To find the biaxial strain in the (010) plane at which Si2N2O (Cmc2_1) has a band gap of 6.746 eV (within 0.030 eV), I did a series of HSE06 runs with VASP 6.6.1. I should mention that the crystal structures were relaxed beforehand with PBEsol, not with the method used here. We can run at -3, -2, -1 and 0 %, but not at anything in between or beyond those.

At 0 %, the starting point, the result was 6.578 eV. The first run used a setting at one end of the range, and its result was too low. That leaves only the settings on one side, so I tried -2 % next, which gave 6.936 eV. Drawing a straight line through the last two results gives about -0.9 % for the target. The closest setting I could use was -1 %, and there the result was 6.759 eV. That falls within the tolerance, so no further runs were needed.